## Screening crystals that contain indium for a wanted minimum optical phonon frequency

Goal: a minimum optical phonon frequency of 120.0 cm⁻¹ ± 4.0 cm⁻¹ among 10 crystals that contain indium. Candidates are calculated one by one (optB88-vdW, CP2K).

Each candidate's volume per atom, taken from earlier calculations, is listed below.

| candidate | volume per atom (Å³) |
|---|---|
| In4P3Cl3 (P-1) | 25.8 |
| Al2InBP4 (P3m1) | 20.0 |
| Cs2InAgCl6 (Fm-3m) | 29.4 |
| InSe (P6_3/mmc) | 31.0 |
| In5As4P (Imm2) | 29.4 |
| YSc2InN4 (I-4m2) | 12.8 |
| InCuO2 (R-3m) | 14.4 |
| InTlTe2 (I4/mcm) | 34.6 |
| K2GaInS4 (I-4) | 27.1 |
| ScInN2 (P3m1) | 15.3 |

In earlier results for crystals that contain indium, volumes per atom and minimum optical phonon frequencies mostly move in opposite directions, a larger volume per atom going with a lower minimum optical phonon frequency. This guides the choice.

The first candidate is YSc2InN4, with a minimum optical phonon frequency of 134.8 cm⁻¹.

To come down, the search turns to a larger volume per atom: ScInN2 (volume per atom 15.3 Å³) yields 114.9 cm⁻¹.

A linear estimate places the target near a volume per atom of 14.7 Å³. Of the remaining candidates, InCuO2 (14.4 Å³) is closest and yields 120.1 cm⁻¹.

The answer is InCuO2, at 120.1 cm⁻¹, found in three runs.